### Finding a wanted band gap among crystals that contain tin

Among 10 crystals that contain tin, we look for a band gap of 2.529 eV, with a tolerance of 0.100 eV. The band gap is calculated with PBE in the unnamed code, one crystal after another. Each candidate's mean atomic mass is available in advance, as listed below.

```
candidate           mean atomic mass (u)
SiSn2Pb5 (R3m)                       163
LiSn2BiO6 (P4/mmm)                    55
Li2SnO3 (C2/c)                        30
AgAuPdSn (R-3m)                      132
Ni2CuSn (P3m1)                        75
LaGdGe2Sn2 (I-4m2)                   113
ZnSnO3 (Pnma)                         46
CdCuSn2O6 (R3)                        51
SrZrSnPbO6 (I-4)                      60
CaZr2SnS6 (P4/mmm)                    53
```

The choice is guided by a trend seen in earlier results for crystals that contain tin: a higher mean atomic mass mostly means a smaller band gap. First we calculate CdCuSn2O6 and obtain 0.000 eV. Since the value is too low, we move to Li2SnO3, which has a lower mean atomic mass (30 u). The result is 2.505 eV. The search ends here, since this crystal is the one sought.